To locate the strain along [001] under uniaxial stress giving a uniaxial stress of 0.41 GPa (within 0.04 GPa) for Cd2HgTe2S (Imm2), a series of PET-OMAD-S calculations was run in UPET 0.3.1. The grid of settings comprised -1.6, -0.8, +0.8 and +1.6 % only.

The first run, at +0.8 %, gave 0.19 GPa. Because more stretching needs more tensile stress, and the result up to that point was too low, +1.6 % was chosen next. It gave 0.39 GPa. This agreed with the target of 0.41 GPa within the tolerance, and no more runs were needed after two runs.